At which biaxial strain in the (100) plane does the mean nearest-neighbour distance of ZrSnAs2I2 (P2/m) reach 2.749 Å, within 0.002 Å? Calculations with PBE+D3(BJ) in GPAW answer this. Calculations are available only at the following settings: 0, +1, +2 and +3 %.

The first run, at +1 %, gives 2.765 Å. The value so far is too high. Since stretching a crystal usually moves its atoms apart, the next setting should lie on the side this indicates, so we try 0 %. It gives 2.748 Å.

This lies close enough to the target, and we stop here. By interpolation between the runs, we can estimate that exactly 2.749 Å is reached at about +0.06 %.